Which of the crystals that contain aluminium has the wanted band gap: work so far

Using LDA in GPAW 26.7.0, we calculate the band gap of 12 crystals that contain aluminium one at a time until we find one at 0.84 eV, within 0.10 eV. For each candidate, the mean nearest-neighbour distance is known from previous calculations, as listed below.

```
candidate          mean nearest-neighbour distance (Å)
Al8CuAg6Pt (Pmmm)                                 2.72
TiAlAu2 (Heusler)                                 2.74
GaAl3As4 (P-4m2)                                  2.44
Al2In2As3P (Cm)                                   2.46
AlRu (P2_13)                                      2.43
ZnAlBiS4 (I-4)                                    2.33
Al3Ni2Rh (P-3m1)                                  2.48
AlGaIn2As4 (Pmm2)                                 2.49
Al5GaN6 (P3m1)                                    1.89
AlGaIn2SbAs3 (Pm)                                 2.52
Al2GaAs3 (Cmc2_1)                                 2.44
Al2O3 (R-3c)                                      1.85
```

Earlier results for crystals that contain aluminium show that those with a larger mean nearest-neighbour distance mostly have a smaller band gap. We use this to guide the choice of candidates.

1. We started with Al2O3, which gives 6.31 eV.
2. Too high. We therefore moved to a larger mean nearest-neighbour distance and took Al8CuAg6Pt, with 2.72 Å. It yields 0.00 eV.
3. From a linear estimate through the last two points, the target corresponds to a mean nearest-neighbour distance near 2.60 Å. The closest candidate left is AlGaIn2SbAs3, at 2.52 Å, which yields 0.00 eV.
4. That is too low, so the next candidate should have a smaller mean nearest-neighbour distance. We chose AlRu, whose mean nearest-neighbour distance is 2.43 Å, and it gives 0.00 eV.
5. The target lies higher, so we went to a crystal with a smaller mean nearest-neighbour distance: ZnAlBiS4, at 2.33 Å, which gives 1.03 eV.

The search has ended without a match. Taken together, the results so far and the rule that guided the search place the wanted crystal at mean nearest-neighbour distance between 2.33 Å and 2.43 Å, but none of the untried candidates falls in that range. The nearest result came from ZnAlBiS4, at 1.03 eV.